## Finding the biaxial strain in the (0001) plane at which ZrNb2SnS8 (P3m1) reaches a target strain normal to the plane

Target: a strain normal to the plane of 0.3 % ± 0.1 % for ZrNb2SnS8 (P3m1). Runs with PBE+D3(BJ) in the unnamed code vary the biaxial strain in the (0001) plane until the target is met. Runs are possible only at -1.6, -0.8, +0.8 and +1.6 %.

The first run, at -1.6 %, gives 0.7 %. Because a crystal that is stretched in a plane usually gets thinner across it, a value that is too high calls for a step toward +0.8 %. That run yields -0.4 %.

By a straight line through the two latest runs, the target falls at about -0.73 %. The closest setting, -0.8 %, yields 0.3 %. The value falls within the tolerance. No further run is needed.